Goal: find the biaxial strain in its plane that brings the mean nearest-neighbour distance of InSbTeSe2 (single layer) to 2.8594 Å within 0.0009 Å, using revPBE+D3(BJ) calculations in Quantum ESPRESSO. My runs are limited to 0, +0.5, +1 and +2 %.

A first calculation at +2 % yields 2.8684 Å. The value so far is too high. Since stretching a crystal usually moves its atoms apart, I moved to +0.5 %, which gave 2.8545 Å.

From the last two runs, a linear estimate points to about +1.03 %, so I chose +1 % as the nearest available setting. It gives 2.8591 Å. This is close enough to the target of 2.8594 Å, and the search ends after three runs.

I list the runs here in the sequence in which I carried them out.

| strain (%) | mean nearest-neighbour distance (Å) |
|---|---|
| 2 | 2.8684 |
| 0.5 | 2.8545 |
| 1 | 2.8591 |